At which biaxial strain in the (010) plane does the mean nearest-neighbour distance of BaCa3O4 (C2/m) come to 2.390 Å, within 0.002 Å? This is answered with PBE+D3(BJ) in CP2K 2026.2. The available runs are limited to -2.25, -1.5, -0.75 and 0 %.

Starting at 0 %, the value is 2.402 Å. The result so far is too high. Since stretching a crystal usually moves its atoms apart, the next setting is -1.5 %. It gives 2.384 Å. By a linear estimate from the last two runs, the target lies at about -1.00 %. The next run is at -0.75 %, the closest setting. It gives 2.393 Å. No setting meets the target of 2.390 Å. It lies between the results for -1.5 % and -0.75 %, which are neighbours. Both miss the tolerance. The nearest result is 2.393 Å, from -0.75 %. Linear interpolation puts the target at about -1.00 %.